Finding the share of Sn replaced by Si that gives HfSn3O8 (Pmmm) the wanted lattice parameter c

This entry searches for the share of Sn replaced by Si at which the lattice parameter c of HfSn3O8 (Pmmm) is 6.491 Å, allowing 0.020 Å. PBEsol calculations in GPAW supply the values. For reference, the settings that can be run are 0, 33.3, 66.7 and 100 %. Values in between cannot be computed directly.

First run: at 100 %, the value is 6.292 Å. The starting point was the extreme setting, and the value it produced was too low. Because no setting lies further out, the remaining candidates are all on one side. Running 66.7 % gives 6.485 Å. That is close enough to the target of 6.491 Å, and the search stops after two runs.